### Screening of films with (010) faces that contain nitrogen for a target ionisation energy

Of 12 films with (010) faces that contain nitrogen, one is sought whose ionisation energy comes to 6.813 eV, within 0.100 eV. Each candidate is calculated in turn with HSE06@PBE in GPAW 26.7.0. The crystal structures were relaxed with PBEsol beforehand. The band gap of each candidate is known from earlier calculations and is listed below.

| candidate | crystal structure | film | band gap (eV) |
|---|---|---|---|
| Al2GaInN4(010) | Cm | 6.4 Å | 2.758 |
| GeSnN2(010) | Ima2 | 11.5 Å | 1.188 |
| InAlN2(010) | – | 12 Å, In at the surface | 2.113 |
| ZrSiN2F2(010) | Fdd2 | 9.8 Å | 4.229 |
| GaAlN2(010) | Cm | 6.3 Å | 3.596 |
| B4PN3(010) | Cm | 4.1 Å | 2.753 |
| SiGeN2O(010) | Cc | 11.3 Å | 3.888 |
| Si6Sb2N4O3(010) | – | 8 Å, Sb at the surface | 2.183 |
| TaNO(010) | P2_1/c | 10.1 Å | 1.690 |
| Mg2Be4P3N(010) | Cm | 3.5 Å | 3.165 |
| Ga3AlN4(010) | Cm | 7.9 Å | 3.222 |
| Ga2AsN(010) | Cm | 10.7 Å | 2.071 |

Earlier results for films with (010) faces that contain nitrogen show that those with a larger band gap mostly have a higher ionisation energy. This guides the choice among the candidates.

For the first candidate, Si6Sb2N4O3(010), the ionisation energy comes out as 4.546 eV. The result is too low. A crystal with a larger band gap follows, SiGeN2O(010) at 3.888 eV, and gives 7.518 eV. The last two results, joined by a straight line, call for a band gap near 3.484 eV. Among those left, GaAlN2(010) (3.596 eV) is closest. It gives 6.767 eV. At 6.767 eV, GaAlN2(010) reaches the target of 6.813 eV, after three runs.